## Finding a crystal with a chosen mean nearest-neighbour distance among crystals of three elements

Aim: a crystal among 8 crystals of three elements with a mean nearest-neighbour distance of 2.8318 Å, within 0.0400 Å. Method: PBE in VASP, one candidate at a time.

The table lists the known mean atomic mass of each candidate.

| candidate | structure | mean atomic mass (u) |
|---|---|---|
| Sc2CS | P3m1 | 33 |
| WMoN2 | P4/mmm | 77 |
| Co3O2F4 | Pmn2_1 | 32 |
| Mn3CoSi4 | R3 | 42 |
| NbSi4C5 | R3m | 27 |
| AlIn4N5 | R-3m | 56 |
| IrRuO3 | R3c | 68 |
| GdCuPb | P6_3/mmc | 143 |

For crystals of three elements, earlier results show the mean atomic mass and the mean nearest-neighbour distance mostly rising together: a higher mean atomic mass, a larger mean nearest-neighbour distance. I choose the candidates with this in mind.

Run 1: IrRuO3, with a mean nearest-neighbour distance of 2.0579 Å. Too low. The next candidate has a higher mean atomic mass: GdCuPb (143 u). The result is 2.8807 Å. The last value is too high. I continue with WMoN2, whose mean atomic mass of 77 u is lower, and get 2.1662 Å. Outcome: no crystal found. The window for the mean atomic mass set by the results and the search rule runs from 77 u to 143 u, and I have no untried candidate inside it. Closest result: GdCuPb, 2.8807 Å.